The question addressed was at which strain along [010] under uniaxial stress the uniaxial stress of NiPtSi2 (Pmc2_1) attains 1.421 GPa, within 0.300 GPa. It was answered by MACE-MPA-0 calculations performed with MACE. The accessible settings are restricted to -2, -1, +1 and +2 %, and no runs are possible at any other value.

Initially, +2 % was used, and 2.729 GPa was obtained. A value that is too high has been obtained up to this point. Since more stretching needs more tensile stress, the setting +1 % is selected next, and the result is 1.390 GPa. This lies within the tolerance, and the search is ended. The setting at which exactly 1.421 GPa would be obtained is estimated by interpolation at about +1.02 %.